The question is which biaxial strain in the (010) plane brings the strain normal to the plane of NbMo3N4 (C2/m) to -0.82 %, within 0.09 %. It is answered by PET-MAD-S 1.6 calculations carried out with UPET 0.3.1. Runs are available at -1, -0.5, +0.5 and +1 % and at no intermediate or further settings.

The first calculation is done at +0.5 % and gives -0.43 %. So far the result is too high. From physics, a crystal that is stretched in a plane usually gets thinner across it. Accordingly, +1 % was run next, and it gave -0.83 %.

This is sufficiently close to the target of -0.82 %, so the search ends after two runs. By interpolation between the runs, the value -0.82 % corresponds to about +0.987 %.